Dependence of the minimum direct gap of Mg2Cd2I5Cl3 (single layer) on biaxial strain in its plane

The question addressed here is at which biaxial strain in its plane the minimum direct gap of Mg2Cd2I5Cl3 (single layer) reaches 2.151 eV, within 0.010 eV. It is answered by PBEsol calculations in GPAW 26.7.0. The set of settings at which runs are possible is limited to 0, +1, +2 and +4 %.

Starting at +1 %, the calculation returns 2.214 eV.

As the result is too high and its dependence on the setting is not yet known, a second run follows at 0 %, which yields 2.152 eV.

This value meets the target of 2.151 eV within the tolerance, and no further run is needed.